# Screening crystals of three elements by their minimum direct gap

We want a crystal with a minimum direct gap of 0.82 eV, give or take 0.10 eV, from a set of 11 crystals of three elements. Each candidate gets its own PBEsol calculation in Quantum ESPRESSO. Before the calculations, each structure was relaxed with LDA. The mean atomic mass of every candidate is already known and listed below.

| candidate | structure | mean atomic mass (u) |
|---|---|---|
| Si3Ge3N8 | R3 | 29.59 |
| Ga3AsP2 | I-4m2 | 57.67 |
| KMgSb | P4/nmm | 61.72 |
| K5SeCl3 | P-62m | 42.31 |
| TaNbN2 | Imm2 | 75.47 |
| HfWO5 | Pmn2_1 | 63.19 |
| Y3GaN4 | R-3m | 49.06 |
| Zr2HfO6 | P-3m1 | 50.77 |
| Si2GeN4 | R3m | 26.40 |
| AlAgO2 | R-3m | 41.71 |
| Zr3GeO8 | Pmm2 | 39.52 |

Among crystals of three elements, a higher mean atomic mass has mostly gone with a smaller minimum direct gap in earlier results. That guides the choice here.

For Zr2HfO6, the first candidate, the calculation gives 3.78 eV.

The last result sits above the target. Next comes TaNbN2, with its higher mean atomic mass of 75.47 u, and it gives 0.67 eV.

That is too low, so next is a crystal with a lower mean atomic mass. This is HfWO5, at 63.19 u, and it gives 0.78 eV.

That fits the target of 0.82 eV. The crystal is found after three runs.